Finding the biaxial strain in the (001) plane that gives Al3Ni (Pmmm) a target strain normal to the plane

We search for the biaxial strain in the (001) plane that sets the strain normal to the plane of Al3Ni (Pmmm) to 2.47 % within 0.20 %. Each run uses r2SCAN in VASP 6.6.1. Calculations are available only at -1.6, -0.8, +0.8 and +1.6 %.

At +0.8 %, the first calculation yields −1.03 %. The result to date is too low. The next step follows from the fact that a crystal that is stretched in a plane usually gets thinner across it. Setting −1.6 % gives 2.44 %. This is within the tolerance, so no further run is needed.